**Matching a desired electronic permittivity within a set of crystals of space group P4/nmm**

This section shows how to search a set of 11 crystals of space group P4/nmm for an electronic permittivity of 6.053, within 0.100. The electronic permittivity of each candidate is calculated in turn with r2SCAN in the unnamed code.

We start from earlier calculations, which provide the minimum direct gap of each candidate. The following table summarizes them.

```
candidate  minimum direct gap (eV)
BaZrN2                         1.5
SrCuTeF                        1.8
NaLiTe                         3.0
PbClF                          3.9
KMgP                           2.4
BaIF                           4.5
YClO                           5.6
PbIF                           2.4
ThSO                           1.5
NaMgAs                         1.7
LaClO                          4.6
```

Earlier results for crystals of space group P4/nmm show that those with a larger minimum direct gap mostly have a lower electronic permittivity. We use this trend to guide our choice.

1. A first calculation is made for BaIF. The result is 3.468.
2. The result lies below the target. We therefore turn to BaZrN2, which has a smaller minimum direct gap of 1.5 eV, and obtain 6.764.
3. The result exceeds the target. Following the rule of thumb, we move to a larger minimum direct gap and calculate KMgP, whose minimum direct gap is 2.4 eV. The result is 5.342.
4. From a straight line through the last two results we estimate a minimum direct gap of about 1.9 eV. The best match among the remaining crystals is SrCuTeF (1.8 eV), for which we find 6.031.

This crystal meets the target within the tolerance, which concludes the search.